We require the strain along [010] under uniaxial stress that brings the transverse strain of WMoC2 (Pmm2) to 0.35 % (tolerance 0.04 %). Runs were made with Quantum ESPRESSO at the PBEsol level. For this study, calculations are possible at -1.6, -0.8, +0.8 and +1.6 % and at no other setting.

The initial run was made at -0.8 % and gave 0.18 %. It is known that a crystal that is stretched in one direction usually shrinks across it. As the present value is too low, the next run uses -1.6 %, which returns 0.36 %. That is close enough to the target, and the search stops at this point.